Search over strain along [001] under uniaxial stress for NiPt3Si2Ge2 (Pm): the transverse strain should come to −0.40 % within 0.08 %. Calculations: PET-OMat-S, UPET 0.3.1. The available settings are -2.4, -1.2, +1.2 and +2.4 %, and no runs can be made at other values.

First run at −2.4 %: 0.84 %. The last result is too high, and a crystal that is stretched in one direction usually shrinks across it. The next run therefore uses −1.2 % and gives 0.40 %. The last two points put the target near +1.0 % on a straight line. Run at +1.2 %, the nearest available, gives −0.42 %. This meets the target within the tolerance, and no further runs are needed.

All runs described above are listed below in the order in which they were made.

| strain (%) | transverse strain (%) |
|---|---|
| −2.4 | 0.84 |
| −1.2 | 0.40 |
| 1.2 | −0.42 |